Calculations with SevenNet-0 in SevenNet are used to find which of 16 crystals of space group P-3m1 has a density of 8.8 g/cm³, within 0.2 g/cm³. They are made for one candidate at a time. The following table lists the known mean atomic mass of every candidate.

```
candidate   mean atomic mass (u)
Sr3Hf2TaO9                 62.99
CrW2MoN4                   71.46
Al3Ni2                     39.67
MnCr2As3                   63.95
ZnPtSi2                    79.16
Ca2PbF6                    44.59
Cs5RbCl6                   80.23
CrMo3N4                    49.48
Ce2ZrO6                    51.94
Ba3SrTa2O9                 67.03
Pd3PtTe4                  128.09
YTiAl2O6                   28.67
TaNb2N3                    68.13
MnPtSe2                   101.99
Hf2SiN4                    63.01
LaTiO3                     46.95
```

For crystals of space group P-3m1, previous results indicate that the mean atomic mass and the density tend to rise together, those with a higher mean atomic mass mostly having a higher density. We use this to pick candidates.

First we calculate Cs5RbCl6, which gives 3.1 g/cm³.

To bring the value up, we move to a higher mean atomic mass and take Pd3PtTe4, at 128.09 u. The calculation gives 9.5 g/cm³.

The result lies above the target. We therefore turn to a crystal with a lower mean atomic mass, namely MnPtSe2 (101.99 u), and obtain 8.7 g/cm³.

This crystal is therefore the one we were looking for.